At which pressure does the static permittivity of Li2HfF6 (P-31m) come to 9.29, within 0.04? We find out with PBEsol in the unnamed code. Our data set gives results at 0, 3, 6 and 9 GPa only.

The first run, at 3 GPa, gives 8.69.
This is below the target. We do not yet know the direction, so a second run at 0 GPa follows. It yields 9.31.
We are within the tolerance now, and the search stops after two runs.